Among 10 crystals that contain tungsten, one is sought whose basal-plane Drude plasma energy equals 7.5 eV, to within 0.1 eV. Candidates are calculated one after another with PBE, using VASP. The table below lists the Fermi velocity of every candidate, taken from earlier calculations.

```
candidate       mean Fermi velocity (×10⁵ m/s)
TaW (P4/nmm)                              6.76
WGe (WC type)                             4.81
WSiC2 (P-4m2)                             3.91
TaW2 (P-3m1)                              7.14
TiPtRuW (P4mm)                            3.25
VWAsC (R3m)                               3.04
TiCuRuW (P4mm)                            3.63
TiW2 (I4/mmm)                             4.23
TaWN (P3m1)                               6.01
VWCO (R3m)                                4.02
```

In crystals that contain tungsten, a higher Fermi velocity has usually been associated with a higher basal-plane Drude plasma energy. This observation, limited to crystals that contain tungsten, guides the order in which candidates are examined.

The first candidate is VWAsC, and its basal-plane Drude plasma energy comes out at 3.6 eV. The value lies below the target. The next candidate is therefore TaW, with a higher Fermi velocity of 6.76 ×10⁵ m/s, and its calculation yields 7.5 eV. With this value the search is complete, as this crystal meets the requirement.